The question addressed by these r2SCAN+rVV10 calculations in VASP 6.6.1 is at which biaxial strain in its plane the band gap of GeBiSbTe4 (single layer) equals 0.630 eV, within a tolerance of 0.020 eV. All crystals were first relaxed with PBE, and the calculations were then performed on the relaxed structures. Runs can be performed at -2, -1, 0, +1 and +2 %, and at no settings in between.

The first run, at 0 %, gives 0.547 eV. As the result is too low and the direction of change is not yet known, we try +2 % next and obtain 0.338 eV. A linear estimate from the last two results places the target near -0.8 %, so the next run is at -1 %, the closest available setting. It yields 0.639 eV. The value is close enough to the target, and the search ends after three runs.